Calculations with PBEsol in the unnamed code were used to find the biaxial strain in the (001) plane at which Ir (fcc) has a strain normal to the plane of −2.18 %, within 0.20 %. Runs can be performed at -3, -1.5, +1.5 and +3 %, and at no other setting.

The initial run at −1.5 % resulted in 1.18 %.

So far the result is too high. It is known that a crystal that is stretched in a plane usually gets thinner across it. The search therefore moves to +3 %. There the value is −2.31 %.

This meets the tolerance. In total, the search required two runs.

Between the runs, the value of −2.18 % would be reached at roughly +2.83 %.